Calculations with PET-MAD-S 1.6 in UPET, done one candidate at a time, are used to find which of 15 crystals of three elements has a mean nearest-neighbour distance of 1.802 Å within 0.040 Å.

The mean atomic mass of each candidate is already known:

```
candidate  structure  mean atomic mass (u)
AlGa2N3       P6_3mc                  34.7
SiGe3Sn2      Cmc2_1                  80.6
Sc2GeTe4        R-3m                  96.1
Ta3NbC2         P3m1                 110.0
ZrMo4N5         Immm                  54.5
TaNb3N4         Imm2                  64.5
Ga2TeSe     P4_2/mcm                  86.5
ZrTaSi2         R-3m                  82.1
NbWO4         Pmn2_1                  56.8
Pb5Br8Cl2       P4/n                 116.4
GaB4P5            Cm                  26.8
Ba2HF3           R3m                  55.4
Sc8Te3Se5       Imm2                  71.1
AlGa4N5          I-4                  37.6
NaSi2N3       Cmc2_1                  20.2
```

Among crystals of three elements, a higher mean atomic mass has mostly gone with a larger mean nearest-neighbour distance in earlier results, and the search uses this to choose.

1. Ba2HF3 comes first. Its mean nearest-neighbour distance is 2.677 Å.
2. Too high a value calls for a lower mean atomic mass. The candidate NaSi2N3, with 20.2 u, is calculated next and gives 1.823 Å.

This crystal matches the target of 1.802 Å and is the one that was looked for. The search ends after two runs.